Which of these 12 crystals of space group R-3 has a volume per atom of 12.553 Å³, give or take 0.300 Å³? We work through them one by one with MACE-MPA-0 runs in MACE. We already have the mean atomic mass for all candidates, listed here:

```json
[
  {"candidate": "La2CuSnO6", "mean atomic mass (u)": 55.6},
  {"candidate": "TaAg2AsO6", "mean atomic mass (u)": 56.8},
  {"candidate": "Y3ScO6", "mean atomic mass (u)": 40.8},
  {"candidate": "LaMo6Se8", "mean atomic mass (u)": 89.8},
  {"candidate": "CaLa2SnO6", "mean atomic mass (u)": 53.3},
  {"candidate": "KTaO3", "mean atomic mass (u)": 53.6},
  {"candidate": "NiMo6Se8", "mean atomic mass (u)": 84.4},
  {"candidate": "Zr7Pb2O16", "mean atomic mass (u)": 52.4},
  {"candidate": "CaLa2MnO6", "mean atomic mass (u)": 46.9},
  {"candidate": "LiMnPO4", "mean atomic mass (u)": 22.4},
  {"candidate": "La2CrFeO6", "mean atomic mass (u)": 48.2},
  {"candidate": "MgSiO3", "mean atomic mass (u)": 20.1}
]
```

Earlier results for crystals of space group R-3 show that those with a higher mean atomic mass mostly have a larger volume per atom, which helps pick the next candidate.

Zr7Pb2O16 goes first and gives 13.335 Å³. The last result is above the target, so the search moves to a lower mean atomic mass. La2CrFeO6, with 48.2 u, gives 12.427 Å³. This one fits 12.553 Å³ within the tolerance, so the search ends here after two runs.